## ReSnSe4 (P-6m2): determination of the biaxial strain in the (0001) plane that yields a specified mean nearest-neighbour distance

This section determines the biaxial strain in the (0001) plane required for ReSnSe4 (P-6m2) to reach a mean nearest-neighbour distance of 2.6630 Å within 0.0010 Å. All runs were performed in VASP at the rev-vdW-DF2 level. Runs can be carried out at -0.8, 0, +0.8 and +1.6 % and at no other settings.

The first run, at 0 %, gave 2.6488 Å. It is known that stretching a crystal usually moves its atoms apart. Because the current value is too low, +1.6 % was chosen next, and it yielded 2.6627 Å. With this result inside the tolerance, the search was concluded after two runs.